Goal: a mean nearest-neighbour distance of 2.5229 Å for NbP (WC type), within 0.0005 Å, by choosing the biaxial strain in the (0001) plane. Method: PBEsol, run in Quantum ESPRESSO. Only the settings 0, +0.5, +1 and +1.5 % are open to us.

The starting point is +1.5 %. There the value is 2.5325 Å. So far the value is too high. We know that stretching a crystal usually moves its atoms apart. The search therefore moves to +1 %. The result is 2.5294 Å. Fitting a straight line to the last two runs gives about -0.05 %. So the next run is at 0 %. It gives 2.5231 Å. That result is close enough to the target of 2.5229 Å. The search stops here.